## The biaxial strain in the (110) plane at which Rh (fcc) attains a specified strain normal to the plane

This brief records a search for the biaxial strain in the (110) plane that brings the strain normal to the plane of Rh (fcc) to -1.661 %, to within 0.200 %, using GFN1-xTB as implemented in tblite. Only the settings -2, -1, +1 and +2 % are accessible to the calculations.

At +1 %, the initial calculation yields -0.817 %. At this stage the result is too high. It is known that a crystal that is stretched in a plane usually gets thinner across it. The search therefore moves to +2 %, where the value is -1.532 %. This meets the target within the tolerance. The search concludes after two runs.